## Which strain along [001] under uniaxial stress gives Si3GeO8 (Pmmm) the minimum direct gap we want?

For Si3GeO8 (Pmmm), which strain along [001] under uniaxial stress gives a minimum direct gap of 3.991 eV, within 0.007 eV? I find out by running PBEsol calculations in VASP. You can choose among -1.5, -1, -0.5 and 0 %, since these are the settings at which runs can be done.

I begin with -1.5 %, which yields 4.038 eV. Because the first setting was already the last one available in its direction, a value that is too high leaves me with one side to search. I pick -1 % and obtain 3.989 eV. Close enough: the search finishes here, after two runs in total.